## CoNiTe2 (P-3m1): volume per atom against strain along [0001] under uniaxial stress

Problem: find the strain along [0001] under uniaxial stress for which the volume per atom of CoNiTe2 (P-3m1) equals 18.37 Å³ within a tolerance of 0.01 Å³. Calculations use PBE in Quantum ESPRESSO. Consider only -2, -1, 0, +1 and +2 %, since runs at any other setting are not possible here.

The run at -1 % returns 18.22 Å³.

With the value too low, the next setting is chosen on the side indicated by the fact that stretching a crystal usually gives it more volume. This is +1 %, and the result is 18.37 Å³. This lies within the tolerance, and the search ends.